Among 9 crystals of four elements, we seek one with a minimum direct gap of 1.7 eV within 0.1 eV. The minimum direct gap is calculated for one candidate at a time with PBE0@PBE in GPAW 26.7.0. Structural relaxation preceded the present calculations and was carried out with rev-vdW-DF2. The candidates and their known mean atomic mass are listed as follows.

| candidate | structure | mean atomic mass (u) |
|---|---|---|
| WSiP2O8 | Pm | 33 |
| YAl3B2N6 | Cm | 23 |
| WSiAs2O8 | Pm | 41 |
| WSiSb2O8 | Pm | 49 |
| Zn5Sn3TeSe7 | Pm | 85 |
| CdMoTeO6 | P-42_1m | 48 |
| WSiBi2O8 | Pm | 63 |
| W4TeSe5S2 | P3m1 | 110 |
| Ge5Sn3TeSe7 | Pm | 87 |

The choice of the next candidate is informed by earlier results for crystals of four elements, in which the minimum direct gap tends to be smaller where the mean atomic mass is higher.

1. The first candidate is YAl3B2N6, with a calculated minimum direct gap of 3.0 eV.
2. The result being too high, the search proceeds to WSiSb2O8, whose mean atomic mass of 49 u is higher. It returns 4.4 eV.
3. Contrary to the rule of thumb, WSiSb2O8 moved the result away from the target. Evidently the mean atomic mass does not account for everything, and the search goes on. With the result too high, W4TeSe5S2 is selected for its higher mean atomic mass (110 u). Its calculated value is 1.5 eV.
4. The value lies below the target. The next candidate, Ge5Sn3TeSe7, has a lower mean atomic mass of 87 u and gives 1.7 eV.

With this result, the desired crystal has been found after four runs in total.